We determine the biaxial strain in the (0001) plane at which the density of Zr2W2C3 (R3m) reaches 10.889 g/cm³ to within 0.010 g/cm³, using r2SCAN calculations in the unnamed plane-wave code. No settings other than -0.5, 0, +0.5 and +1 % were included in the calculations.

Starting at 0 %, we obtain 10.962 g/cm³. The result to date is too high. It is established that stretching a crystal usually lowers its density, so the search continues with +0.5 %, for which a value of 10.894 g/cm³ is obtained. The target is reproduced within the tolerance, and the search terminates at this point.